At which biaxial strain in the (100) plane does the density of In3Se2S (Cm) come to 5.297 g/cm³? The tolerance is 0.010 g/cm³. To answer this, I ran PBE+D3(BJ) calculations in VASP. The calculations can only be done at -1, 0, +1 and +2 %.

I started at 0 %. This gives 5.227 g/cm³. So far the result is too low. Since stretching a crystal usually lowers its density, the next setting should be -1 %. The run with -1 % gives 5.299 g/cm³. The result matches 5.297 g/cm³ within the tolerance. So the search stops after two runs. Interpolation between the runs suggests that 5.297 g/cm³ is reached exactly at about -0.97 %.